The aim is to find the biaxial strain in the (0001) plane at which GeSnSeS3 (P3m1) has a volume per atom of 20.9 Å³, within 0.1 Å³. The runs were made with LDA in VASP. Runs are possible at -4.5, -3, -1.5 and 0 %, and not at any setting in between.

The search starts at -3 %, with a result of 20.2 Å³.

It is known that stretching a crystal usually gives it more volume. As the value obtained so far is too low, the search moves to -1.5 %, and the result there is 20.6 Å³.

Drawing a straight line through the two latest points puts the target at roughly -0.4 %. At 0 %, the nearest available setting, the result is 20.9 Å³.

This meets the target: at 0 %, the result is 20.9 Å³, after three runs in total.